# Screening crystals that contain tellurium by volume per atom

The aim is to find, among 10 crystals that contain tellurium, one with a volume per atom of 27.214 Å³, within 0.500 Å³. Candidates are calculated one by one with PBE in CP2K.

The table lists the known mean atomic mass for each candidate.

```
candidate,structure,mean atomic mass (u)
Y2Te2S,P-6m2,93.01
Bi2TeC,Cm,139.39
ScBiSb2Te4Se2,Pm,116.58
Hf2Sn2TeSe2S5,P1,86.69
ZnCdTeSe,R3m,96.09
Ga4In4TeSe6S,Amm2,85.73
Hg3Te2S,I-4m2,148.17
WTeO6,P2_1/c,50.93
Hf3SnTeSe2S5,Cm,91.67
Zn5TeS4,R3m,58.27
```

Earlier results for crystals that contain tellurium suggest that a higher mean atomic mass usually comes with a larger volume per atom. The search uses this.

1. Starting with ZnCdTeSe gives 29.787 Å³.
2. Above the target. Ga4In4TeSe6S has a lower mean atomic mass, 85.73 u, and gives 27.396 Å³.

That matches 27.214 Å³ within the tolerance. The search stops after two runs.